# A target minimum direct gap among crystals of space group C2

We look among 12 crystals of space group C2 for one whose minimum direct gap is 4.2 eV, to within 0.2 eV. Each candidate is calculated separately with PBEsol in GPAW. All structures were first relaxed with PBE. The calculations here then started from them.

The mean atomic mass of every candidate is already known:

```
candidate	mean atomic mass (u)
ScInN2	46.9
CdHg5Te6	156.7
ScInSi2O7	29.8
ScAlN2	25.0
YAlSi2O7	25.8
CdHgS2	94.3
B3BiO6	33.7
LaB3O6	26.7
Si2SnCO8	26.2
SiO2	20.0
AlGaN2O8	21.1
LiGaAs2O7	30.8
```

In earlier results for crystals of space group C2, mean atomic mass and minimum direct gap mostly move in opposite directions: a higher mean atomic mass, a smaller minimum direct gap. That tells us where to look.

We start with SiO2, which gives 5.7 eV.

Above target. Next is ScInN2, with a higher mean atomic mass of 46.9 u. Result: 1.7 eV.

A linear estimate puts the required mean atomic mass at about 30.1 u. Among the remaining crystals ScInSi2O7, at 29.8 u, is nearest. Its result is 3.4 eV.

Linear estimate from the last two results: a mean atomic mass of about 21.8 u. The closest remaining candidate is AlGaN2O8 (21.1 u). Result: 4.2 eV.

That settles it. This crystal is the one looked for.